The aim was to find which of 12 crystals of space group P4/nmm had a basal-plane phonon-limited resistivity at 300 K of 5.9 μΩ cm, within 1.0 μΩ cm. The basal-plane phonon-limited resistivity at 300 K was calculated for one candidate at a time with r2SCAN in the unnamed plane-wave code.

The table below lists the Drude plasma energy of the candidates, taken from earlier calculations.

```
candidate  Drude plasma energy (eV)
RhRu                           9.08
IrRu                           9.65
NiPtGe                         3.56
TaSiP                          2.61
TiNbCu                         5.23
TaSiAs                         2.74
TiTaCu                         5.22
TaSiSb                         2.47
ScHfAl                         2.81
TaMo                           7.45
HfTiSi                         3.93
NiPdGe                         3.40
```

The choice of the next candidate was guided by earlier results for crystals of space group P4/nmm: in these, a higher Drude plasma energy was mostly found together with a lower basal-plane phonon-limited resistivity at 300 K.

The first calculation, for HfTiSi, gave a basal-plane phonon-limited resistivity at 300 K of 27.5 μΩ cm.

This was too high, so a crystal with a higher Drude plasma energy came next: TaMo, with a Drude plasma energy of 7.45 eV. It gave 5.8 μΩ cm.

This was the crystal that had been looked for, and the search ended after two runs.